### Crystals of space group R3m screened by volume per atom

The search covers 12 crystals of space group R3m. Goal: a volume per atom of 20.7 Å³, within 0.6 Å³. Each candidate is run separately with PET-OMat-S+D3(BJ) in UPET 0.3.1. Candidates with their known mean atomic mass:

```
candidate	mean atomic mass (u)
AlGaSbP	62
Y2ScGaN4	44
Ga2TeSe	87
In2O3	56
Hg2BrN	124
BeCdSeS	58
InBiSe3	112
Al7GaTe4Se4	68
Ca2TeSe	72
ScAlIn2N4	45
Ga2SeS	63
AlGa2In2P5	55
```

In earlier results on crystals of space group R3m, mean atomic masses and volumes per atom mostly rise together: a higher mean atomic mass, a larger volume per atom. That guides the choice.

Starting with Al7GaTe4Se4 gives 27.4 Å³.

Above target, so ScAlIn2N4 is chosen for its lower mean atomic mass of 45 u. It yields 11.2 Å³.

A straight line through the last two results puts the target at a mean atomic mass of about 58 u. Closest among those left is BeCdSeS (58 u), which gives 20.7 Å³.

With this result, the crystal sought is identified.